To find the share of Si replaced by Ge at which Si (diamond) has a lattice parameter a of 5.758 Å (within 0.020 Å), I ran a series of PET-OMat-S calculations in UPET. The available settings are limited to 0, 12.5, 50, 75 and 100 %, so the answer has to be taken from among these.

At 12.5 %, the calculation gives 5.497 Å.

That is too low, and a single run does not show which way to go, so the next run was at 0 %. It gave 5.466 Å.

The last step went the wrong way, so the next run was at 50 %, on the other side. It gave 5.600 Å.

Since the previous step helped but did not suffice, 75 % was tried next and gave 5.677 Å.

The last step went the right way but not far enough, so the next run was at 100 %, further on. It gave 5.768 Å.

This lies within the tolerance, so the search ends here.